Which of 9 tantalum-doped crystals has a maximum gap near the Fermi level of 0.7 eV, to within 0.1 eV? To answer this, the maximum gap near the Fermi level is calculated with r2SCAN+D3(BJ) in the unnamed plane-wave code for one candidate at a time.

For each candidate, the distance to the site's neighbours has been determined in earlier calculations. These values are collected below.

```
candidate  crystal structure                      defect  mean distance to neighbours (Å)
SrZrO3                  Pnma  Ta-doped, cell of 40 atoms                             2.01
CaTiO3                  Pnma  Ta-doped, cell of 40 atoms                             1.97
Ba3Nb2O8                R-3m  Ta-doped, cell of 26 atoms                             1.85
Mg3Nb6O11              P-3m1  Ta-doped, cell of 40 atoms                             2.11
InSe                P6_3/mmc  Ta-doped, cell of 32 atoms                             2.58
Sr2TiO4               I4/mmm  Ta-doped, cell of 63 atoms                             1.97
HfSe2              CdI2 type  Ta-doped, cell of 27 atoms                             2.60
NbS3                     P-1  Ta-doped, cell of 32 atoms                             2.54
W4Te3S5                   Cm  Ta-doped, cell of 24 atoms                             2.50
```

For tantalum-doped crystals, earlier results suggest that a larger distance to the site's neighbours usually accompanies a smaller maximum gap near the Fermi level, and the candidates are chosen with this in mind.

The first candidate is Ta-doped NbS3, for which the maximum gap near the Fermi level comes out as 0.5 eV. The result lies below the target. A candidate with a smaller distance to the site's neighbours is therefore selected, namely Ta-doped W4Te3S5, at 2.50 Å, and its calculation yields 0.7 eV. Ta-doped W4Te3S5 meets the target with 0.7 eV.